Sought here is the pressure at which Cd3BiAs2N (P-6m2) attains a mean nearest-neighbour distance of 2.402 Å, within 0.003 Å, as calculated with LDA in VASP. At present, runs can be set up at 0, 1.5, 3, 4.5 and 6 GPa only.

The first run, at 6 GPa, gives 2.378 Å. It is known that pressure usually brings the atoms closer together. As the current value is too low, the next setting is 4.5 GPa, and it gives 2.390 Å. A straight line through the last two runs reaches the target at about 3.0 GPa. The nearest available setting is 3 GPa, which gives 2.403 Å. With 2.403 Å at 3 GPa, the target of 2.402 Å is met after three runs.